Search over strain along [010] under uniaxial stress for HfSnS3O (Cm). Target band gap: 1.51 eV within 0.01 eV. Each run is a GLLB-SC calculation in GPAW. The input structures had been relaxed with r2SCAN first. Calculations can be done for 0, +1.2, +2.4 and +3.6 % and for no other settings.

Run 1, at 0 %: 1.40 eV. Run one was at an extreme setting. The value was below the target. Only one direction is left to search. +1.2 % was tried next. Result: 1.46 eV. The last two points on a straight line give about +2.2 % for the target. The run goes to +2.4 %, the nearest option, and gives 1.51 eV. The target was 1.51 eV. This result is within the tolerance. No further runs are needed.

The runs described so far are collected in the table below, first to last.

```
strain (%)  band gap (eV)
0                    1.40
1.2                  1.46
2.4                  1.51
```